# Looking through films that contain silicon for the right work function

Which of these 11 films that contain silicon has a work function of 4.29 eV, within 0.06 eV? I calculated the work function one candidate at a time with PBEsol in VASP.

From earlier calculations, the mean nearest-neighbour distance of each candidate is already known:

| candidate | crystal structure | film | mean nearest-neighbour distance (Å) |
|---|---|---|---|
| IrRuSi4(11-20) | R-3m | 7.6 Å | 2.40 |
| HfCoNiSi2(100) | I-4m2 | 7.4 Å | 2.30 |
| YbSi(001) | – | 8 Å, Si at the surface | 2.71 |
| NbWSi4(001) | I4_1/amd | 12.0 Å | 2.56 |
| NiPdSi2(110) | P4mm | 4.6 Å | 2.34 |
| NbSi2(0001) | P6_422 | 4.4 Å | 2.56 |
| Ti2Al3Si(010) | – | 12 Å, Si at the surface | 2.71 |
| PdPtSi2(010) | Pmn2_1 | 11.1 Å | 2.41 |
| Hf2TiTaSi4(100) | – | 7 Å, Ta at the surface | 2.48 |
| NbAl2WSi2(100) | – | 8 Å, Al at the surface | 2.61 |
| LaSi(001) | Pnma | 9.0 Å | 2.76 |

Among films that contain silicon, a larger mean nearest-neighbour distance has mostly gone with a smaller work function in earlier results, so the search uses that as a guide. IrRuSi4(11-20) goes first and comes out at 4.89 eV. The result is above the target, so the next candidate should have a larger mean nearest-neighbour distance. NbWSi4(001) has 2.56 Å and comes out at 4.32 eV. Done. NbWSi4(001) comes out at 4.32 eV, within range of 4.29 eV. That took two runs.